# Finding the biaxial strain in the (100) plane at which Fe6Co5Ni (Cmmm) reaches a target volume per atom

To answer at which biaxial strain in the (100) plane the volume per atom of Fe6Co5Ni (Cmmm) reaches 11.342 Å³ within 0.007 Å³, runs with EAM in LAMMPS are carried out. Within this work, runs are possible at -1, 0, +1 and +2 % and at no other settings.

Starting at 0 %, the calculation gives 11.397 Å³. It is known that stretching a crystal usually gives it more volume. With the present value too high, the next run therefore uses −1 %, which yields 11.345 Å³. Here the tolerance is met, and the search stops after two runs in total.